# Finding the biaxial strain in the (100) plane that gives Co7W (Pmm2) the right density

This search looks for the biaxial strain in the (100) plane that brings the density of Co7W (Pmm2) to 10.659 g/cm³, to within 0.010 g/cm³, using PBE in VASP. Because runs can only be performed at 0, +0.5, +1 and +1.5 %, the question comes down to choosing among these settings.

At 0 %, the opening run comes out at 10.849 g/cm³. It is known that stretching a crystal usually lowers its density. Since the value found so far is too high, the search shifts accordingly to +1 %, where the result is 10.720 g/cm³. On a linear estimate, the target lies at about +1.47 %. The nearest setting that can be used is +1.5 %, and it gives 10.655 g/cm³. That is within the tolerance, so the search ends there, after three runs.